Which crystal has a density of 12.9 g/cm³, within 0.2 g/cm³? There are 10 crystals that contain indium to choose from. We calculate the density for one at a time, with PBEsol in the unnamed code. The mean atomic mass of each candidate is already known. It is listed below.

```
candidate    structure  mean atomic mass (u)
InAuPd2           P3m1                 131.2
HfInCu2        Heusler                 105.1
In7Te10            R32                 122.3
In3CuAu2Sn6         Cm                 126.2
AlIn6Sb4P3         R3m                  92.6
K3In3Bi2         P-6m2                 110.0
GaIn3BiAs3        Amm2                 106.0
Ga3InP4          Pm-3m                  56.0
Al2GaInN4         Pmm2                  36.8
AlInSbAs          Pmm2                  84.6
```

Earlier results for crystals that contain indium show that those with a higher mean atomic mass mostly have a higher density. We use this to choose the next candidate.

1. The first candidate is AlInSbAs. Its density comes out as 4.9 g/cm³.
2. The result lies below the target. So we turn to InAuPd2, which has a higher mean atomic mass of 131.2 u. Its value is 12.9 g/cm³.

The search ends here, since this crystal is the one we looked for.